### Finding the pressure that gives Lu3YNi4Sb4 (P-43m) a chosen maximum zone-centre phonon frequency without LO shift

The question is this. At which pressure does the maximum zone-centre phonon frequency without LO shift of Lu3YNi4Sb4 (P-43m) reach 220.35 cm⁻¹, within 2.00 cm⁻¹? We answer it with calculations using MACE-MPA-0 in MACE 0.3.16. The available settings are limited to 0, 3, 6, 9 and 12 GPa. Other settings cannot be computed.

We start at 0 GPa. The result is 208.49 cm⁻¹.

The opening run, at one extreme of the settings, fell short of the target. Because of this, only settings on one side are left. We try 3 GPa next and obtain 219.99 cm⁻¹.

That value is near enough to the target, so we stop after two runs.